Using r2SCAN+D3(BJ) in the unnamed plane-wave code, we determine the strain along [010] under uniaxial stress at which ZrS3 (P2_1/m) attains a mean nearest-neighbour distance of 2.3314 Å, to within 0.0009 Å. We compute this quantity only at -3, -1.5, 0, +1.5 and +3 %.

The search begins at 0 %, which yields 2.3361 Å. With the current value too high, we turn to -3 %, because stretching a crystal usually moves its atoms apart. This run yields 2.3278 Å. A linear estimate from the last two runs puts the target near -1.7 %, so we run at -1.5 %, the closest available setting, and obtain 2.3317 Å. The run at -1.5 % gives 2.3317 Å and meets the target of 2.3314 Å, after three runs in total.